### A target Drude plasma energy for ZrN (rock salt) and the biaxial strain in the (001) plane that yields it

At which biaxial strain in the (001) plane does the Drude plasma energy of ZrN (rock salt) reach 9.187 eV, within 0.010 eV? We answer this with calculations using r2SCAN in the unnamed plane-wave code. Settings in between cannot be run. The allowed settings are -2.25, -1.5, -0.75 and 0 %.

At 0 %, the first run gives 8.926 eV. The first run used the setting at one end of the range, and its result was too low. Only settings on one side of it are left. The next run uses −1.5 %. It gives 9.103 eV. By a straight line through the last two points, the target lies at about −2.21 %. We run at −2.25 %, the nearest setting. This gives 9.188 eV. The value lies within the tolerance. We stop after three runs.